Among 14 crystals that contain phosphorus, a crystal with a mean nearest-neighbour distance of 1.9773 Å is sought, with a tolerance of 0.0200 Å. Each candidate is calculated in turn, using PET-OMat-S in UPET. The table below gives the known mean atomic mass for every candidate.

| candidate | mean atomic mass (u) |
|---|---|
| Al8GaInP10 (Pm) | 35.5 |
| Zr2PN (R-3m) | 56.9 |
| Al4Ga4As3P5 (Cm) | 47.9 |
| Ca2Cu6P5 (I4/mmm) | 47.4 |
| MoP (NiAs type) | 63.5 |
| AlGa7P8 (P-4m2) | 47.7 |
| CaP2C (R-3m) | 28.5 |
| IrGeP (Pmn2_1) | 98.6 |
| ScB2P3 (Cmcm) | 26.6 |
| Al4GaP4N (Imm2) | 31.6 |
| Ga3AsP2 (Imm2) | 57.7 |
| LaFePO (P4/nmm) | 60.4 |
| Ga2InP3 (P3m1) | 57.9 |
| Al2Ga3Sb4P (Cm) | 78.1 |

The choice of candidates rests on earlier results for crystals that contain phosphorus. In these, the mean nearest-neighbour distance is mostly larger where the mean atomic mass is higher.

The first calculation is for MoP. It yields a mean nearest-neighbour distance of 2.4634 Å. The result is above the target. The next candidate, CaP2C, has a lower mean atomic mass of 28.5 u and gives 1.9792 Å. This crystal is therefore the one that was sought.